Adjustment of biaxial strain in its plane to reach the required effective electron mass of Sc2TeSe2 (single layer)

The task was to find the biaxial strain in its plane at which the effective electron mass of Sc2TeSe2 (single layer) reached 0.872 mₑ, within 0.010 mₑ. This was determined with PBEsol calculations in PySCF 2.15.1. Runs were restricted to 0, +1.2, +2.4 and +3.6 %.

The starting point was 0 %. The result was 0.596 mₑ. The initial setting was at one end of the range, and the result was too low. All remaining candidates lay on one side of it. The next run used +1.2 % and gave 0.666 mₑ. Moving further in the same direction, a run at +3.6 % yielded 0.867 mₑ. The tolerance was met, and the search ended here.